# Choice of the pressure for a wanted volume per atom in ZnCd5O6 (P-3m1)

The pressure is sought at which the volume per atom of ZnCd5O6 (P-3m1) reaches 11.41 Å³, within 0.06 Å³. This is answered by calculations with MACE-MPA-0+D3(BJ) in MACE. No settings other than 0, 5, 10 and 20 GPa can be used for the runs.

At 0 GPa, a first value of 12.65 Å³ is obtained.

The present value is too high. The side to search is set by a known relation: pressure lowers the volume per atom. Accordingly 10 GPa is used. It yields 11.90 Å³.

From a linear estimate, the target is expected near 16.5 GPa. So 20 GPa is used, as the closest setting. The result is 11.37 Å³.

The target of 11.41 Å³ is therefore reached within the tolerance. The search stops here.

A summary of every run is given in the following table, in the order of calculation.

```
pressure (GPa),volume per atom (Å³)
0,12.65
10,11.90
20,11.37
```